In this example we ask at which strain along [110] under uniaxial stress the density of TiNb2N3 (I4/mmm) reaches 7.37 g/cm³, within 0.01 g/cm³. We answer the question with calculations using PBE in VASP 6.6.1. Only the settings -2, -1, 0, +1 and +2 % are available for the calculations.

To begin with, we try 0 %, and the result is 7.32 g/cm³.

Our result is too low, and we use what is known to decide the next step. As stretching a crystal usually lowers its density, the appropriate setting is -1 %. With it we obtain 7.37 g/cm³.

The value agrees with the target of 7.37 g/cm³ within the tolerance, which concludes the search after two runs.